I looked for a crystal among 13 crystals of space group I-4m2 whose minimum direct gap is 2.161 eV, allowing 0.200 eV either way, using HSE06 in the unnamed plane-wave code on one candidate at a time.

From earlier calculations I already have the formation energy for every candidate, listed below.

<table>
<tr><th>candidate</th><th>formation energy (eV/atom)</th></tr>
<tr><td>Cd5S4O</td><td>−0.799</td></tr>
<tr><td>Al2CuAsTe2</td><td>−0.533</td></tr>
<tr><td>Al2CuAsS2</td><td>−0.828</td></tr>
<tr><td>SiGeSn2O8</td><td>−1.828</td></tr>
<tr><td>ZnCd4Te4Se</td><td>−0.623</td></tr>
<tr><td>Ti2SiGeO8</td><td>−2.591</td></tr>
<tr><td>LuScTa2O8</td><td>−3.160</td></tr>
<tr><td>Be4CdTe5</td><td>−0.480</td></tr>
<tr><td>Zn3Hg2SeS4</td><td>−0.669</td></tr>
<tr><td>Zn3Be2SeS4</td><td>−0.986</td></tr>
<tr><td>LuScNb2O8</td><td>−3.095</td></tr>
<tr><td>Ga2CuPS2</td><td>−0.645</td></tr>
<tr><td>Cd3Hg2SeS4</td><td>−0.579</td></tr>
</table>

For crystals of space group I-4m2, earlier results suggest that the minimum direct gap is mostly smaller when the formation energy is higher. I pick the next candidate with this in mind. I start with ZnCd4Te4Se, which gives 1.468 eV. The value falls short, so the next candidate is Zn3Be2SeS4, with the lower formation energy of −0.986 eV/atom. I get 3.868 eV. Going by a straight line through the last two results, the target lies near a formation energy of −0.728 eV/atom. The closest remaining candidate is Zn3Hg2SeS4, at −0.669 eV/atom, which gives 1.250 eV. Drawing a straight line through the two most recent results, the target corresponds to a formation energy of roughly −0.779 eV/atom. Of the candidates left, Cd5S4O (−0.799 eV/atom) is nearest, and its result is 1.709 eV. The result is too low. Next is Al2CuAsS2, whose formation energy is lower at −0.828 eV/atom, and it gives 2.024 eV. That matches the target of 2.161 eV, so the search ends here after five runs.